Among 10 crystals of three elements, the search looks for a mean nearest-neighbour distance of 1.74 Å, within 0.03 Å. Each candidate receives its own calculation with MACE-MPA-0+D3(BJ) in MACE. Each candidate comes with a known mean atomic mass, given below.

| candidate | structure | mean atomic mass (u) |
|---|---|---|
| Na2SO4 | Fddd | 20.3 |
| Hg3SeS2 | C2 | 124.1 |
| GeSnO4 | I-4 | 42.6 |
| Ge4SeS7 | P3m1 | 49.5 |
| Ga3In5Se8 | P3m1 | 88.4 |
| GaTlS2 | P3m1 | 84.6 |
| Sn2Se3S | Pm | 84.4 |
| Zn2TeS | P3m1 | 72.6 |
| ZnSn3O4 | I4mm | 60.7 |
| LiInO2 | P4_12_12 | 38.4 |

Among crystals of three elements, a higher mean atomic mass mostly goes with a larger mean nearest-neighbour distance, according to earlier results. The search uses this to choose candidates.

Ga3In5Se8 comes first and gives 2.60 Å.

That is too high, so the next candidate has a lower mean atomic mass: Na2SO4, with a mean atomic mass of 20.3 u. It gives 1.73 Å.

The crystal therefore fits the target, which ends the search.